**CoNiSiGe (P2_1/m): finding the biaxial strain in the (001) plane that gives a wanted mean nearest-neighbour distance**

At what biaxial strain in the (001) plane does the mean nearest-neighbour distance of CoNiSiGe (P2_1/m) reach 2.2555 Å, within 0.0010 Å? Calculations with PBEsol in the unnamed plane-wave code were used to find out. Bear in mind that we can only look at -4.5, -3, -1.5 and 0 %, since those are the settings for which runs can be done here.

Starting from 0 %, the first result is 2.2790 Å. The value so far is too high. Since stretching a crystal usually moves its atoms apart, the next setting to try is -3 %, which gives 2.2618 Å. From the last two runs, a linear estimate places the target at about -4.1 %. At -4.5 %, the closest available setting, the result is 2.2555 Å. That meets the target within the tolerance, which ends the search after three runs.